Finding the biaxial strain in the (010) plane at which NbWSi4 (Amm2) reaches a target density

We determine at what biaxial strain in the (010) plane the density of NbWSi4 (Amm2) comes to 7.442 g/cm³ within a tolerance of 0.009 g/cm³. The calculations are carried out with PET-OMat-S in UPET. Runs are available at 0, +0.75, +1.5 and +2.25 % and at no other setting.

Starting at +0.75 %, we obtain 7.385 g/cm³. As the current result is too low and stretching a crystal usually lowers its density, the search continues on the side this indicates, with 0 %. That run gives 7.447 g/cm³. This lies within the tolerance around the target of 7.442 g/cm³, so the search ends here after two runs. An interpolation between the calculated points indicates that the value would equal 7.442 g/cm³ at roughly +0.060 %.